Among 12 crystals that contain lead, one with a longitudinal speed of sound of 2.791 km/s, to within 0.100 km/s, is sought. Each candidate is calculated in turn with SevenNet-0 in SevenNet 0.13.0. For each candidate, the volume per atom is known from earlier calculations:

| candidate | structure | volume per atom (Å³) |
|---|---|---|
| MnPb3Te2Se2 | Pm | 31.8 |
| SnPb3S4 | Pm-3m | 26.5 |
| ZrHfPb2O6 | R3m | 15.0 |
| CdPbSe2 | P4/mmm | 27.0 |
| Ba2TiPbO6 | P4/mmm | 14.8 |
| AlAu2PbO4 | P-3m1 | 14.3 |
| SrHf2PbO6 | Amm2 | 14.2 |
| SrSn2PbO6 | P4/mmm | 14.0 |
| HfTi2Pb3O9 | Cmm2 | 13.8 |
| Ba2SnPbO6 | P4/mmm | 15.6 |
| NbAlPb2O6 | P4/mmm | 12.7 |
| FeCo2Pb | Heusler | 14.0 |

Earlier results for crystals that contain lead show that those with a larger volume per atom mostly have a lower longitudinal speed of sound. This trend guided the choice of candidates. The search starts with SnPb3S4, which gives 3.422 km/s. Too high, so the search moves to a larger volume per atom. MnPb3Te2Se2, with 31.8 Å³, gives 2.745 km/s. This crystal satisfies the target, and no further candidates are needed.